The question is which biaxial strain in the (111) plane brings the minimum optical phonon frequency of FeSi (P2_13) to 208.05 cm⁻¹, within 0.40 cm⁻¹. Calculations with PET-MAD-S 1.6 in UPET 0.3.1 answer it. The available settings are limited to -1, 0, +1 and +2 %.

At 0 % the result is 207.14 cm⁻¹. Below target, direction not yet known. A second run at +1 % yields 202.54 cm⁻¹. The last change took the value away from the target. At -1 %, on the other side, the result is 208.07 cm⁻¹. The target was 208.05 cm⁻¹. This result is within tolerance, and the search stops here.